### Finding the biaxial strain in the (001) plane that gives GaAlP2 (P-4m2) the minimum direct gap we want

I searched for the biaxial strain in the (001) plane at which the minimum direct gap of GaAlP2 (P-4m2) is 2.66 eV, give or take 0.01 eV, using TASK in GPAW. The crystal structures were relaxed with PBE before these calculations. Keep in mind that the calculations can only be done at -1, -0.5, 0, +0.5 and +1 %.

I started at 0 %, which gave 2.61 eV. The value was below the target, so I added a run at +1 % to see the direction. That gave 2.54 eV. Drawing a straight line through the last two results puts the target near −0.71 %, so I went to the closest setting, −0.5 %, and got 2.64 eV. Going by a straight line through the last two points, about −0.80 % should hit the target. The nearest setting, −1 %, gave 2.66 eV. This lands close enough to the target of 2.66 eV, and the search ended after four runs.